# Finding the share of As replaced by Sb that gives AlGa3In2As6 (Cm) the right formation energy

This search looks for the share of As replaced by Sb that brings the formation energy of AlGa3In2As6 (Cm) to -0.20 eV/atom, to within 0.01 eV/atom, using MACE-MPA-0+D3(BJ) in MACE 0.3.16. Because runs can only be performed at 0, 33.3, 50, 83.3 and 100 %, the question comes down to choosing among these settings.

To begin with, a run at 100 % gives -0.09 eV/atom. The search began at the edge of the range, where the result turned out too high. That narrowed the options to settings on one side only, and the following run, with 83.3 %, gives -0.10 eV/atom. That moved in the right direction without quite getting there, and a run further on at 50 % gives -0.16 eV/atom. On a linear estimate, the target lies at about 28 %. The nearest setting that can be used is 33.3 %, and it gives -0.20 eV/atom. That falls inside the tolerance, which brings the search to a close.